# The Debye temperature as a search criterion across crystals of three elements

We look among 12 crystals of three elements for one with a Debye temperature of 433.50 K, within 20.00 K. The Debye temperature is calculated for one candidate at a time, with PBEsol in VASP. The table lists the mean atomic mass of each candidate, which is already known.

```
candidate     structure  mean atomic mass (u)
CoNiPt             P3m1                   104
Co2AgIr            Pmmm                   104
CdGeO3             R-3c                    47
Rb2WCl6           Fm-3m                    63
LuAsO4         I4_1/amd                    52
Li7VO6               R3                    14
ZrWC               P3m1                    96
Rb2SnBr6          Fm-3m                    85
SiCN2            Pmn2_1                    17
Be4TeS3           P-43m                    32
NbFeSb     half-Heusler                    90
Mg3ZnSe4           C2/m                    57
```

This trend holds for crystals of three elements in earlier results: a higher mean atomic mass mostly means a lower Debye temperature. It guides the next choice.

For NbFeSb, the first candidate, the Debye temperature is 406.72 K.

Since this is too low, a crystal with a lower mean atomic mass is taken next: Rb2SnBr6, with a mean atomic mass of 85 u, which gives 128.30 K.

Against expectation, Rb2SnBr6 moved the result away from the target. Mean atomic mass is only part of the picture. The search continues. Since the value is too low, we try CdGeO3. Its mean atomic mass of 47 u is lower. The result is 538.84 K.

A linear estimate from the last two results points to a mean atomic mass near 57 u. The closest remaining candidate is Mg3ZnSe4 (57 u). Its result is 363.94 K.

By a straight line through the last two points, the target lies near a mean atomic mass of 53 u. We take LuAsO4, with 52 u, and obtain 436.81 K.

The result is close enough to 433.50 K, so this is the crystal looked for.